**Tuning the density of Ru (hcp) by biaxial strain in the (10-10) plane**

Which biaxial strain in the (10-10) plane gives Ru (hcp) a density of 12.346 g/cm³, within 0.030 g/cm³? This is determined with PBEsol in VASP 6.6.1. Runs are possible only at the following settings: -1.5, -0.75, 0, +0.75 and +1.5 %.

The search starts at 0 %, with a result of 12.607 g/cm³.

The value so far is too high. Since stretching a crystal usually lowers its density, the next run uses +0.75 %, which gives 12.476 g/cm³.

A straight line through the last two runs reaches the target at about +1.49 %. The nearest available setting, +1.5 %, gives 12.347 g/cm³.

This meets the target within the tolerance. The search ends after three runs.